This search covers 9 crystals that contain magnesium. The target is a mean nearest-neighbour distance of 1.88 Å, within 0.04 Å. PET-OMat-S calculations in UPET are run for one candidate at a time. The known mean atomic mass of each candidate is given in the following table.

```
candidate	structure	mean atomic mass (u)
MgZnSe2	Cm	61.91
Y2MgSnS6	P-6m2	51.32
Mg4Hg2Te4SeS	C2	93.32
Ca2MgMoO6	I4/m	29.64
Mg2ZnCdTe4	P3m1	92.10
LiMg4B3N6	Im-3m	15.76
Mg5Zn	P2/m	31.15
Ba2Mg3ZrHfCo2	Pm	81.68
MgF2	P3_121	20.77
```

Among crystals that contain magnesium, a higher mean atomic mass mostly goes with a larger mean nearest-neighbour distance. The search uses this rule to choose the next candidate. The first candidate is Mg5Zn. Its mean nearest-neighbour distance comes out as 2.95 Å. The value is above the target. The next candidate needs a lower mean atomic mass. LiMg4B3N6 has 15.76 u and gives 1.67 Å. A straight line through the last two results puts the target at a mean atomic mass of about 18.28 u. Of the crystals left, MgF2 comes nearest with 20.77 u, and it gives 1.88 Å. The tolerance is met by this crystal. The search took three runs in total.